Calculations with LDA, carried out in FLEUR MaX-R8.1, are used to find the biaxial strain in the (0001) plane at which Ga2TeSe (R3m) has a band gap of 0.38 eV, to within 0.01 eV. Structural relaxation preceded the calculations and was carried out with PBE+D3(BJ). At settings other than -2, -1, 0 and +1 %, no runs could be done.

A first run is made at 0 %. It gives 0.19 eV. This value is too low. Since a single run does not indicate in which direction to proceed, a second run is made at +1 %. It gives 0.16 eV. The direction of the previous step is reversed, and the calculation at -2 % gives 0.39 eV. The result 0.39 eV at -2 % lies within the tolerance. The search ends after three runs. Interpolating between the calculated points, exactly 0.38 eV would be reached at about -1.90 %.

All runs of this section are collected in the following table in chronological order.

| strain (%) | band gap (eV) |
|---|---|
| 0 | 0.19 |
| 1 | 0.16 |
| -2 | 0.39 |